A search was made for the strain along [0001] under uniaxial stress that brought the volume per atom of SiO2 (P3_221) to 13.193 Å³, within 0.020 Å³, using calculations with PBE in VASP 6.6.1. The calculations were restricted to -3.6, -2.4, -1.2 and 0 %, and no other settings were available.

The initial setting was -3.6 %, for which 13.068 Å³ was obtained. The current value was too low, and because stretching a crystal usually gives it more volume, the search turned to the side this implied. At -1.2 % the result was 13.302 Å³. Drawing a straight line through the two most recent results gave an estimate of about -2.3 %. At -2.4 %, the nearest setting available, the value was 13.185 Å³. This value satisfied the tolerance set for the target, and the search finished after three runs in total.